Among 11 crystals that contain tellurium, one with a maximum lasting d-shell moment of 2.4 μB to within 0.1 μB was sought. Candidates were calculated one at a time with PBEsol+DMFT in w2dynamics 1.1.5 on the bands of Quantum ESPRESSO 7.5. Prior to computing the properties, each structure was relaxed with PBEsol. The DMFT results are for the paramagnetic state at 600 K.

Each candidate's maximum instantaneous d-shell moment has been obtained in earlier calculations. The values are summarised in the following table.

<table>
<tr><th>candidate</th><th>structure</th><th>max. instantaneous moment of a d shell (μB)</th></tr>
<tr><td>Mg2NiTe3</td><td>P6_322</td><td>1.0</td></tr>
<tr><td>FeRh2Te4</td><td>P-1</td><td>2.0</td></tr>
<tr><td>GaFe2AgTe4</td><td>Fmm2</td><td>2.9</td></tr>
<tr><td>NiTe</td><td>NiAs type</td><td>1.0</td></tr>
<tr><td>MgNi5Te6</td><td>P-31m</td><td>1.0</td></tr>
<tr><td>MnGaInTe4</td><td>I-4</td><td>4.8</td></tr>
<tr><td>SrMoTeO6</td><td>P312</td><td>1.6</td></tr>
<tr><td>FeTe</td><td>rock salt</td><td>2.6</td></tr>
<tr><td>MgNi2Te3</td><td>P6_322</td><td>1.0</td></tr>
<tr><td>RhAsTe</td><td>P2_13</td><td>1.2</td></tr>
<tr><td>GaFe2AgTe4</td><td>P1</td><td>2.9</td></tr>
</table>

Earlier results for crystals that contain tellurium show that those with a larger maximum instantaneous d-shell moment mostly have a larger maximum lasting d-shell moment. This trend guided the choice of candidates.

1. First in line is NiTe, yielding 0.1 μB.
2. Since the value falls short, a candidate with a larger maximum instantaneous d-shell moment comes next. That is GaFe2AgTe4 (Fmm2) (2.9 μB), which gives 2.8 μB.
3. Next, FeTe is chosen, since its maximum instantaneous d-shell moment of 2.6 μB lies nearest to 2.6 μB, where a straight line through the last two results meets the target. It gives 2.4 μB.

This crystal is therefore the one sought, and the search ends here.